I want to know at what biaxial strain in the (11-20) plane the density of LaCuO2 (R-3m) comes to 5.66 g/cm³, within 0.02 g/cm³, and I determine this from PET-MAD-S 1.6+D3(BJ) calculations run in UPET 0.3.1. Runs are available only at -3, -1.5, 0, +1.5 and +3 %.

A first calculation at 0 % yields 5.48 g/cm³.

The value so far is too low. Since stretching a crystal usually lowers its density, I moved to −1.5 %, which gave 5.57 g/cm³.

A straight line through the last two runs reaches the target at about −3.0 %. The nearest available setting is −3 %, which gives 5.66 g/cm³.

This is close enough to the target of 5.66 g/cm³, and the search ends after three runs.

The complete run log, in order of execution, is as follows.

| strain (%) | density (g/cm³) |
|---|---|
| 0 | 5.48 |
| −1.5 | 5.57 |
| −3 | 5.66 |